**Volume per atom of WMoTe3Se (Pm) as a function of biaxial strain in the (001) plane**

At which biaxial strain in the (001) plane does the volume per atom of WMoTe3Se (Pm) reach 23.53 Å³, within 0.02 Å³? Calculations with PBE+D3(BJ) in VASP 6.6.1 answer this question. Runs are restricted to -1, 0, +1 and +2 %, and no intermediate settings can be computed.

A first run at -1 % results in 23.28 Å³. So far the value is too low. Since stretching a crystal usually gives it more volume, the next setting lies on the side that corrects this, and 0 % gives 23.34 Å³. At +1 %, beyond the last setting in the same direction, the result is 23.52 Å³. With this, the search is complete after three runs.